This section looks for the strain along [0001] under uniaxial stress that brings the density of TiWCN (P3m1) to 11.074 g/cm³ within 0.010 g/cm³. Each run is an LDA calculation in SIESTA 5.4.2. The available settings are -3, -2, -1 and 0 %. Nothing in between can be computed.

The first setting is −1 %, which gives 10.923 g/cm³.

The result so far is too low. Since stretching a crystal usually lowers its density, the next run uses −2 %, which gives 10.998 g/cm³.

A linear estimate from the last two runs points to about −3.0 %. We take −3 %, the closest available setting, and get 11.071 g/cm³.

This is within the tolerance of the target, so the search stops here.